### Finding the biaxial strain in the plane normal to [001] at which PbSe (rock salt) reaches a target pressure

The pressure of PbSe (rock salt) should come to 0.93 GPa, within 0.10 GPa. Calculations in the unnamed code with r2SCAN show at which biaxial strain in the plane normal to [001] this happens. Runs are possible only at -3, -2.5, -2, -1.5, -1 and -0.5 %.

The first run, at -1.5 %, gives 1.52 GPa. The value so far is too high. Since stretching a crystal lowers the pressure in it, the next run uses -0.5 %. It gives 0.47 GPa. The linear estimate from the last two runs is about -0.94 %. We run at -1 %, the closest available setting, and get 0.98 GPa. This meets the target of 0.93 GPa within the tolerance, and the search stops.